## Selecting among crystals that contain phosphorus by density

The task is to find which of 14 crystals that contain phosphorus has a density of 2.04 g/cm³, within 0.10 g/cm³. The density is computed with PBEsol+D3(BJ) in GPAW, one candidate at a time.

Each candidate's mean atomic mass is known beforehand and appears in the table below.

```
candidate,structure,mean atomic mass (u)
GaP,wurtzite,50
RbCaInP2,P-4m2,60
Al2AsP,Pmn2_1,40
GaBP2,R3m,36
Al3AsP2,I-4m2,36
Ga3SbAsP,Pm,73
Al2SbP,P-4m2,52
AlGa3AsP3,Cm,50
Mg2PBr,R3m,40
Mg2PI,R3m,52
In2AsP,R3m,84
Mg2PCl,R3m,29
Al2InBP4,P3m1,38
Al4SbAsP2,Amm2,46
```

In earlier results for crystals that contain phosphorus, candidates with a higher mean atomic mass mostly showed a higher density. That trend guides the selection here.

Starting with Al3AsP2, we obtain 2.90 g/cm³.

To bring the value down toward the target, we try a lower mean atomic mass. Mg2PCl, at 29 u, gives 2.02 g/cm³.

That result is within the tolerance, so this crystal is the one sought.